# Searching among films that contain sulfur for a target minimum direct gap

Out of 12 films that contain sulfur, we wanted the one whose minimum direct gap is 2.0 eV, give or take 0.1 eV. Each candidate was calculated in turn with PBE, using Quantum ESPRESSO. We already have the mean nearest-neighbour distance of each candidate from previous calculations. They are:

```
candidate          crystal structure                    film  mean nearest-neighbour distance (Å)
ZnS(11-20)                       R3m                   5.8 Å                               2.2938
SnPb2Se2S(11-20)                P3m1                   6.5 Å                               2.6981
In2SeS(100)                   Pmn2_1                   8.2 Å                               2.5354
Zn2Cd3Se3S2(010)                  Cm                   8.3 Å                               2.4279
Pb5TeS4(11-20)                  R-3m                   8.6 Å                               2.7898
TaTlS3(010)                     Pnma                   5.3 Å                               2.3922
Li3PSe2S2(110)                  Fmm2                   5.8 Å                               2.2356
CdZnS2(11-20)                    R3m                   6.0 Å                               2.3563
Ca2Zn2SeS3(11-20)               P3m1                  10.4 Å                               2.4732
NaBiSeS(100)                  Pmn2_1                   4.2 Å                               2.7380
Si5S2O8(001)                       –   9 Å, S at the surface                               1.6677
SiS2(110)                          –  10 Å, S at the surface                               2.0956
```

The choice is guided by earlier results for films that contain sulfur: in those, a larger mean nearest-neighbour distance mostly came with a smaller minimum direct gap.

Starting with Li3PSe2S2(110), the calculated minimum direct gap is 2.3 eV. This is more than the target, which points toward a larger mean nearest-neighbour distance. TaTlS3(010), with 2.3922 Å, gives 1.3 eV. A linear estimate from the last two runs gives a mean nearest-neighbour distance of roughly 2.2826 Å. The nearest crystal still available is ZnS(11-20) (2.2938 Å), with a result of 2.6 eV. Drawing a straight line through the last two points, the target should lie near a mean nearest-neighbour distance of 2.3392 Å. The closest remaining candidate is CdZnS2(11-20) at 2.3563 Å, which gives 2.0 eV. This crystal is the answer, since its result is within the tolerance of the target.